Target: volume per atom of WMo (R-3m) equal to 15.420 Å³, tolerance 0.020 Å³. Variable: pressure. Method: PBEsol. Program: Quantum ESPRESSO. Runs are available only at the following settings: 0, 3, 6 and 9 GPa.

First run: setting 6 GPa, result 15.563 Å³.

As pressure lowers the volume per atom, a value that is too high indicates on which side to continue. The next run uses 9 GPa and yields 15.410 Å³. The result agrees with the target of 15.420 Å³ within the tolerance. The search is complete after two runs.